# Electron affinity across sheets that contain selenium: search for a target value

Among 9 sheets that contain selenium, I searched for one whose electron affinity is 4.16 eV to within 0.06 eV. Each candidate was calculated separately with PBEsol in GPAW. All structures used here had first been relaxed with PBE.

I start from the band gap of the candidates, which earlier calculations have already determined. The values are listed below.

| candidate | band gap (eV) |
|---|---|
| As4SeS5 | 2.25 |
| GaSb3Te4Se2 | 0.56 |
| Ge6Pb2Se5S3 | 0.92 |
| Zr2SeS3 | 0.67 |
| Hf3TiSe8 | 0.17 |
| Mo3Se2S4 | 1.57 |
| ZrHf2SeS5 | 0.93 |
| WMoSe4 | 1.45 |
| InGeSbSe4 | 0.46 |

To choose among the candidates, I rely on earlier results for sheets that contain selenium, which show that those with a larger band gap mostly have a smaller electron affinity.

1. Starting candidate: InGeSbSe4, result 4.98 eV.
2. To bring the value down, I picked ZrHf2SeS5, with a larger band gap (0.93 eV), and got 5.22 eV.
3. Contrary to the rule of thumb, ZrHf2SeS5 lies further from the target. The band gap is evidently not all that counts, and I went on with further candidates. Since the value exceeds the target, I took Mo3Se2S4, whose band gap is larger at 1.57 eV. The result was 4.18 eV.

This is the crystal the search was meant to find, and no further candidates need checking.